### Setting the biaxial strain in the (0001) plane for a target band gap in AlN (wurtzite)

Which biaxial strain in the (0001) plane brings the band gap of AlN (wurtzite) to 3.769 eV, give or take 0.030 eV? Runs with PBEsol in Elk settle it. The atomic positions and cell shapes were taken from r2SCAN relaxations done beforehand. The available runs cover 0, +1, +2 and +3 % and nothing in between.

A first run at 0 % returns 4.163 eV.

The search began at one boundary of the settings, where the value proved too high. Moving to the only side left, it tries +2 % and finds 3.758 eV.

The value meets the target of 3.769 eV within the tolerance. The search is complete after two runs.

Between the runs, interpolation puts the exact value of 3.769 eV at about +1.95 %.